Finding a crystal with a specified minimum direct gap among crystals that contain tin

The search is for a crystal among 9 crystals that contain tin whose minimum direct gap is 5.62 eV within 0.20 eV. Calculations with PBEsol0 in VASP 6.6.1 are done for one candidate at a time. All structures were relaxed with PBE before these calculations were carried out. Values of mean atomic mass are known in advance for all candidates and are shown below.

| candidate | mean atomic mass (u) |
|---|---|
| SnSiO4 (C2) | 35.13 |
| SnPb2O4 (P4_2/mbc) | 85.30 |
| BaSnO3 (cubic perovskite) | 60.81 |
| CsSnBr3 (cubic perovskite) | 98.27 |
| SnF2 (P4_12_12) | 52.24 |
| Si7Sn (P-43m) | 39.41 |
| Si2SnCO8 (C2) | 26.24 |
| GeSn4Te4S (R3m) | 108.99 |
| Ba2TiSnO6 (Fm-3m) | 53.72 |

Previous results on crystals that contain tin were used as a guide. For these, a higher mean atomic mass has mostly been accompanied by a smaller minimum direct gap.

1. SnPb2O4 was calculated first and gives 3.88 eV.
2. To bring the result up, BaSnO3 was tried, having a lower mean atomic mass of 60.81 u. It gives 3.07 eV.
3. With BaSnO3, the value moved away from the target, which the rule of thumb did not predict. Mean atomic mass therefore does not account for everything, and more candidates are tried. As the result is below the target, Si2SnCO8 was chosen next for its lower mean atomic mass (26.24 u). This gives 5.45 eV.

This crystal meets the tolerance and is the one that was looked for.